This brief looks among 14 crystals that contain gallium for one with a band gap of 1.490 eV, with a tolerance of 0.060 eV. Runs use WC in FLEUR MaX-R8.1, one candidate at a time. I used structures that had already been relaxed with PBE. For guidance, here is the mean atomic mass of each candidate, known beforehand.

| candidate | mean atomic mass (u) |
|---|---|
| GaInSb2 (R3m) | 107 |
| YGaN2 (I4_1/amd) | 47 |
| GaAlAs2 (P-4m2) | 62 |
| TaGa6W (C2/m) | 98 |
| NbGa3 (I4/mmm) | 76 |
| GaAuO2 (P6_3/mmc) | 75 |
| InGaZnO4 (R3m) | 45 |
| GaInAs2 (R3m) | 84 |
| GaInAsP (Pmm2) | 73 |
| Al2Ga2SbAs2P (Amm2) | 62 |
| Sc2AlGaIn2N6 (Cm) | 42 |
| Al2GaAs2P (P3m1) | 51 |
| LuGa2InO6 (Cm) | 53 |
| Sc2GaN3 (I4/mmm) | 34 |

I rely on a trend from earlier results for crystals that contain gallium: those whose mean atomic mass is higher mostly have a band gap that is smaller.

The first candidate is GaInAsP, and its band gap comes out as 0.000 eV. Below the target, so the next candidate should have a lower mean atomic mass. Sc2AlGaIn2N6, at 42 u, gives 1.639 eV. From a straight line through the two latest results, the target lies near a mean atomic mass of 45 u. InGaZnO4, with 45 u, is closest and gives 1.022 eV. Search ended without a match. The results and the guiding rule point to a mean atomic mass between 42 u and 45 u, but none of the remaining candidates falls in that interval. Closest result: Sc2AlGaIn2N6, with 1.639 eV.